# Selecting one of the films that contain carbon by its ionisation energy

Which of 11 films that contain carbon has an ionisation energy of 5.930 eV, within 0.100 eV? To answer this, we calculate the ionisation energy of one candidate after another with PBEsol in GPAW 26.7.0.

Earlier work has established the band gap of all candidates. The values are as follows.

| candidate | crystal structure | film | band gap (eV) |
|---|---|---|---|
| Y2H2C(11-20) | P-3m1 | 3.6 Å | 0.82 |
| Ge5C3(010) | Cm | 5.0 Å | 0.63 |
| Ge5C(100) | I-4m2 | 3.7 Å, H-capped | 0.53 |
| Si3Ge4C(010) | Cm | 9.4 Å | 0.19 |
| Se2C5O8(0001) | – | 8 Å, Se at the surface | 1.48 |
| SiC(11-20) | wurtzite | 7.7 Å, H-capped | 2.89 |
| In2CS(11-20) | P3m1 | 5.7 Å | 0.20 |
| Ba2Li2CS(11-20) | P-6m2 | 6.2 Å | 0.28 |
| CsCSN(100) | Pnma | 4.0 Å | 4.35 |
| BaP2C(10-10) | R-3m | 4.5 Å | 1.23 |
| ZrSiC2(11-20) | P6_3mc | 8.4 Å | 0.28 |

The choice is guided by a tendency seen in earlier results for films that contain carbon: a larger band gap mostly goes with a higher ionisation energy.

1. For SiC(11-20), the first candidate, the ionisation energy is found to be 5.151 eV.
2. Too low a value calls for a larger band gap. The next candidate is CsCSN(100), at 4.35 eV, and it yields 5.874 eV.

This crystal is therefore the one sought, and the search ends here.